This study identifies, by calculation, the thickness of a film with (11-20) faces required for the surface energy of ScAlN2 (R3m) to equal 1.52 J/m² within 0.01 J/m². All runs use r2SCAN as implemented in VASP 6.6.1. The settings considered here are limited to 6.6, 8.2, 9.8 and 11.5 Å.

A first run is performed at 6.6 Å and gives 1.59 J/m². With the extreme setting yielding an excessive value in the first run, the remaining candidates all lie on a single side. The subsequent calculation at 8.2 Å returns 1.57 J/m². The last step went the right way but stopped short of the target, so 9.8 Å is tried next, returning 1.52 J/m². The target is reproduced within the tolerance, and the search terminates at this point.